**Matching a target band gap among films that contain aluminium**

Calculations with r2SCAN in VASP 6.6.1 were made for one candidate after another, to find among 8 films that contain aluminium one with a band gap of 2.5 eV within 0.1 eV. The mean nearest-neighbour distance of each candidate was known from earlier calculations and is listed in the table below.

```
candidate       crystal structure                     film  mean nearest-neighbour distance (Å)
Al2B3As5(100)                  C2                    4.1 Å                                2.086
AlN(10-10)               wurtzite                    8.1 Å                                1.817
SrAl4(100)                 I4/mmm                    6.6 Å                                2.816
Al2InSb3(010)                Imm2                   13.5 Å                                2.690
AlAg3(311)                      –  10 Å, Al at the surface                                2.683
AlAs(110)             zinc blende                   18.1 Å                                2.443
Al4GeO8(001)                 C2/m                    7.6 Å                                1.779
TiTaAl3Co(010)               Amm2                    7.3 Å                                2.541
```

Since earlier results for films that contain aluminium had mostly paired a larger mean nearest-neighbour distance with a smaller band gap, this relation was used to pick the next candidate.

The search started with TiTaAl3Co(010), for which the result was 0.0 eV. This was too low, so a crystal with a smaller mean nearest-neighbour distance came next: Al4GeO8(001), with 1.779 Å. It gave 2.5 eV. The result matched the target of 2.5 eV within the tolerance, so this crystal was the one sought.